# Finding the pressure at which Al4As3N (Amm2) reaches a wanted change in volume per atom

For Al4As3N (Amm2), we ask which pressure gives a change in volume per atom of -4.51 %, with a tolerance of 0.30 %, and answer it with PET-MAD-S 1.6 runs in UPET. Runs can be performed at 2, 4, 6 and 8 GPa, but not at any intermediate setting.

The first calculation, at 6 GPa, yields -6.21 %. The result falls short of the target, and with one point the direction is unclear. At 2 GPa we obtain -2.28 %. A straight line through the last two runs reaches the target at about 4.3 GPa. The nearest available setting, 4 GPa, gives -4.35 %. This matches the target of -4.51 % within the tolerance, so the search ends.